Search for the pressure that brings the mean nearest-neighbour distance of K2SrH2Br2 (P4/mmm) to 2.783 Å, within 0.010 Å, using PBE+D3 calculations in SIESTA. Only 0, 2, 4 and 8 GPa can be run, and nothing else is available.

Run 1, at 0 GPa, gives 2.857 Å.

As the value is too high and pressure usually brings the atoms closer together, the search moves to 2 GPa. This gives 2.779 Å.

This is close enough to 2.783 Å, so the search ends here, after two runs.